Task: among 8 crystals of the CdI2 type, find one with a density of 3.730 g/cm³, within 0.200 g/cm³. Method: PBE+D3. Program: GPAW 26.7.0. One candidate per run.

For every candidate, the mean atomic mass is known in advance. It is listed below.

```
candidate  mean atomic mass (u)
VS2                        38.4
FeI2                      103.2
SnSe2                      92.2
TaS2                       81.7
SnS2                       60.9
HfS2                       80.9
PtSe2                     117.7
PtS2                       86.4
```

For crystals of the CdI2 type, earlier results link mean atomic mass and density. A higher mean atomic mass mostly comes with a higher density. The choice below follows this.

First candidate: SnSe2. Its density comes out at 5.699 g/cm³.

This is too high. The next choice is SnS2, whose mean atomic mass is lower, at 60.9 u. It gives 4.366 g/cm³.

A linear estimate places the target near a mean atomic mass of 46.0 u. The next candidate is VS2 (38.4 u), the closest of those remaining, with a result of 3.742 g/cm³.

It matches 3.730 g/cm³ within the tolerance. The search ends with this crystal.